**Selecting among crystals that contain mercury by transverse speed of sound**

Which of 11 crystals that contain mercury has a transverse speed of sound of 1.6 km/s, within 0.1 km/s? We answer this by calculating the transverse speed of sound of one candidate after another with SevenNet-0 in SevenNet. Values of volume per atom for all candidates, known from earlier calculations, are collected in the table below.

| candidate | volume per atom (Å³) |
|---|---|
| Ag2HgGeSe2S2 (Fmm2) | 25.8 |
| Ag2HgSiTe2SeO (Cm) | 26.8 |
| Cd5HgSe2S4 (P3m1) | 27.6 |
| Zn3CdHgS5 (R3m) | 22.7 |
| HgSbSe2 (R-3m) | 25.9 |
| Cu7HgTe2S6 (P3m1) | 20.3 |
| RbHgCO3F (P-6m2) | 15.9 |
| Li4HgGeO4 (C2/m) | 11.3 |
| Zn3HgO4 (P3m1) | 13.7 |
| CoHgPb4 (I422) | 25.9 |
| MnCu4HgGe2Te8 (Amm2) | 28.9 |

The choice of candidates follows a trend from earlier results for crystals that contain mercury: a larger volume per atom mostly comes with a lower transverse speed of sound. We start with CoHgPb4, which gives 0.7 km/s. Since the result falls short of the target, the next candidate has a smaller volume per atom. This is RbHgCO3F (15.9 Å³), which gives 1.6 km/s. The search is thus complete after two runs, with this crystal as the result.